# Crystals of space group Pmn2_1 screened by effective electron mass

The search covers 8 crystals of space group Pmn2_1. Goal: an effective electron mass of 0.13 mₑ, within 0.02 mₑ. Each candidate is run separately with LAK in VASP. All crystals were relaxed with r2SCAN first. Candidates and their band gap, from earlier calculations:

```
candidate,band gap (eV)
Si2Ge3Sn,0.457
GaInN2,1.008
GaInAs2,0.796
CsK3P2O6F2,4.887
Cs3KP2O6F2,5.214
GaInP2,2.001
GaInSb2,0.323
HfWO5,1.306
```

The choice rests on earlier results for crystals of space group Pmn2_1. There, the effective electron mass is mostly larger where the band gap is larger.

To begin, GaInAs2 was calculated. It gives 0.05 mₑ. To bring the value up, the next candidate has a larger band gap: HfWO5 (1.306 eV). It returns 0.80 mₑ. Linear estimate from the last two results: a band gap near 0.850 eV. Of the remaining candidates, GaInN2, at 1.008 eV, comes nearest. Result: 0.11 mₑ. This is the crystal that was looked for.